The maximum zone-centre phonon frequency without LO shift of crystals of space group I4/mmm: a search for a wanted value

Which of these 10 crystals of space group I4/mmm has a maximum zone-centre phonon frequency without LO shift of 175.8 cm⁻¹, within 10.0 cm⁻¹? To find out, we calculate the maximum zone-centre phonon frequency without LO shift candidate by candidate, with PET-OMat-S in UPET. The table below summarizes the mean nearest-neighbour distance of each candidate, taken from earlier calculations.

```
candidate   mean nearest-neighbour distance (Å)
CuPdSn                                     2.68
VNi2                                       2.47
ScNbSi4                                    2.62
Al3W                                       2.71
Co2NiCu                                    2.46
BaPd2As2                                   2.78
TaNb4N5                                    2.19
VPt8                                       2.72
Mg2Sn2PbS5                                 2.64
Ca2PbN2                                    2.32
```

In earlier results for crystals of space group I4/mmm, crystals whose mean nearest-neighbour distance is larger mostly have a maximum zone-centre phonon frequency without LO shift that is lower. This gives us a reasonable order in which to try the candidates. The calculation for Co2NiCu comes first and gives 264.8 cm⁻¹. The result is above the target. We therefore choose a candidate with a larger mean nearest-neighbour distance, namely ScNbSi4 at 2.62 Å, and obtain 408.4 cm⁻¹. With ScNbSi4, the value moved away from the target rather than towards it. The mean nearest-neighbour distance alone does not settle the question, so the search continues. Since the value is too high, the next candidate should have a larger mean nearest-neighbour distance. We take VPt8, with 2.72 Å, which gives 181.8 cm⁻¹. With this, the target of 175.8 cm⁻¹ is met, and the search among the crystals ends.